I search for the pressure that brings the mean nearest-neighbour distance of InNiPd2 (F-43m) to 2.6470 Å ± 0.0010 Å, calculating with PBEsol in VASP 6.6.1. I can run calculations only at the following settings: 0, 2, 4 and 6 GPa.

I start at 0 GPa and obtain 2.6752 Å. Result so far: too high. It is known that pressure usually brings the atoms closer together, which points to 4 GPa. That run gives 2.6557 Å. The linear estimate from the last two runs is about 5.8 GPa. I run the closest setting, 6 GPa, and get 2.6467 Å. That is within the tolerance, so the search ends here.